# Adjusting the strain along [0001] under uniaxial stress to reach a target effective hole mass in Mg4SiGeO8 (P3m1)

The question was at which strain along [0001] under uniaxial stress the effective hole mass of Mg4SiGeO8 (P3m1) comes to 3.896 mₑ, within 0.030 mₑ. I answered it by calculations with r2SCAN in GPAW 26.7.0. Only the settings -1.6, -0.8, 0, +0.8 and +1.6 % can be run, and no values in between.

At −0.8 %, the first calculation gave 3.611 mₑ. The result is too low, but a single run cannot indicate the direction. A second run at 0 % gave 3.739 mₑ. The last two runs, joined by a straight line, suggest about +0.98 %. At +0.8 %, the nearest setting available, the result was 3.896 mₑ. With this result the target is met within the tolerance, after three runs.